Search for V3Al2N (P4_132): at what biaxial strain in the (001) plane is the mean nearest-neighbour distance equal to 2.2069 Å, within 0.0010 Å? Each run is an r2SCAN calculation in VASP. Runs are available only at 0, +1, +2 and +3 %.

First run: +1 %, giving 2.1926 Å. The value is too low, and stretching a crystal usually moves its atoms apart. So +3 % comes next. It gives 2.2066 Å. That is close enough to 2.2069 Å. Search done after two runs.